## Dependence of the lattice parameter c of CsKICl (P4/mmm) on pressure

Target: a lattice parameter c of 6.7189 Å ± 0.0100 Å for CsKICl (P4/mmm). Parameter varied: pressure. Method: PBEsol, GPAW 26.7.0. Only the settings 0, 0.5, 1 and 2 GPa are available for the calculations.

Starting at 0 GPa, the calculation yields 6.8408 Å. The current result is too high. It is known that pressure usually shortens the lattice parameters, so the search moves to 0.5 GPa, where the value is 6.7720 Å.

Drawing a straight line through the two latest results puts the target near 0.89 GPa, so the next run is at 1 GPa. It gives 6.7123 Å. This is within the tolerance, and the search ends.